This brief searches 10 crystals that contain fluorine for a mean nearest-neighbour distance of 2.3665 Å within 0.0300 Å. Candidates are calculated one by one with PBEsol+D3(BJ) in SIESTA 5.4.2.

The candidates are listed below with their mean atomic mass, which is already known.

\begin{tabular}{lr}
\hline
candidate & mean atomic mass (u) \\
\hline
Cs2AgBiF6 (Fm-3m) & 69.7 \\
CaBiS2F (P4/nmm) & 66.4 \\
CaF2 (fluorite) & 26.0 \\
Cs2InTlF6 (Fm-3m) & 69.9 \\
MgCu2F12 (P-4m2) & 25.3 \\
LuF3 (P-3m1) & 58.0 \\
CsPbF3 (cubic perovskite) & 79.4 \\
LaOF (R-3m) & 58.0 \\
NaCdCO3F (P-6m2) & 30.6 \\
KCdF3 (cubic perovskite) & 41.7 \\
\hline
\end{tabular}

Earlier results for crystals that contain fluorine show that those with a higher mean atomic mass mostly have a larger mean nearest-neighbour distance, which guides the choice.

First comes LaOF. Its mean nearest-neighbour distance is 2.4382 Å. Above target. Next is KCdF3, whose mean atomic mass is lower, at 41.7 u. It returns 2.3618 Å. The search ends with this crystal, which meets the target after two runs.